I want to know at what strain along [001] under uniaxial stress the mean nearest-neighbour distance of TiAlIrRu (P4mm) comes to 2.6264 Å, within 0.0007 Å, and I determine this from PBE calculations run in VASP. My runs are limited to -1.5, 0, +1.5 and +3 %.

A first calculation at +1.5 % yields 2.6315 Å. Status: the value is too high. From physics, stretching a crystal usually moves its atoms apart. I therefore ran -1.5 % next, which returned 2.6221 Å. A straight line through the last two runs reaches the target at about -0.1 %. The nearest available setting is 0 %, which gives 2.6263 Å. The result is within tolerance of the target, so no further runs are needed. Total: three runs.